We want the strain along [0001] under uniaxial stress at which the minimum direct gap of Ga3InN4 (P3m1) reaches 0.568 eV, within 0.008 eV. LDA calculations in CP2K 2026.2 answer this. The crystal structures come from an earlier relaxation with PBE. Only a fixed set of settings is available: -2.4, -1.6, -0.8 and 0 %.

The search starts at 0 %, with a result of 0.411 eV. With the first run placed at the extreme end of the range and its result too low, the search could only move in one direction. -0.8 % was therefore tried next, giving 0.468 eV. Fit a straight line to the last two points. It predicts the target at about -2.20 %. At -2.4 %, the nearest setting, we obtain 0.571 eV. This is close enough. We end the search here.